Task: find the share of Pd replaced by Ir at which the lattice parameter a of NiPdSi (P-62m) reaches 6.0060 Å, within 0.0100 Å. Each run calculates the lattice parameter a with PET-OMat-S in UPET 0.3.1. Each run must use one of the following settings: 0, 33.3, 66.7 and 100 %.

The search starts at 100 % with a result of 5.9162 Å.

Result of the first run, at the edge of the range: too low. The search therefore moves to the only side left and runs 66.7 %, obtaining 5.9637 Å.

From a straight line through the last two results, the target lies near 37 %. At 33.3 %, the closest available setting, the result is 6.0072 Å.

The result lies within the tolerance of the target, and the search stops after three runs.